### Locating a chosen band gap among crystals of space group P6_3/mmc

Calculations with G0W0@LDA, carried out in ABINIT for one candidate after another, are used to find which of 11 crystals of space group P6_3/mmc has a band gap of 4.88 eV within 0.10 eV. The structures used here are those obtained from a preceding relaxation with PBE.

Each candidate's mean atomic mass is known beforehand and appears in the table below.

```
candidate  mean atomic mass (u)
GaN                        41.9
AlN                        20.5
LiGaC                      29.6
Na2S                       26.0
Na2O                       20.7
BaS                        84.7
NaLiO                      15.3
PbS                       119.6
C                          12.0
MgO                        20.2
ScN                        29.5
```

Previous results for crystals of space group P6_3/mmc indicate that a higher mean atomic mass mostly comes with a smaller band gap. Candidates are chosen with this in mind.

A first calculation, for ScN, yields a band gap of 1.60 eV.

Since the value falls short of the target, the search moves to C, whose mean atomic mass of 12.0 u is lower. Its result is 4.83 eV.

This crystal is the one sought, and the search ends after two runs.